## VGaGe2 (R3m): dependence of the volume per atom on pressure

Target: a volume per atom of 15.644 Å³ (tolerance 0.030 Å³) for VGaGe2 (R3m), adjusted through the pressure. Method: LDA, CP2K 2026.2. The computed settings are restricted to 0, 1, 2 and 3 GPa.

The initial calculation at 1 GPa yields 15.743 Å³.

Because pressure lowers the volume per atom and the present value is too high, setting 2 GPa was taken next. It gave 15.584 Å³. The results at the neighbouring settings 1 GPa and 2 GPa enclose the target of 15.644 Å³, and both miss it by more than the tolerance. The closest value, 15.584 Å³, belongs to 2 GPa. Linear interpolation places the target near 1.6 GPa.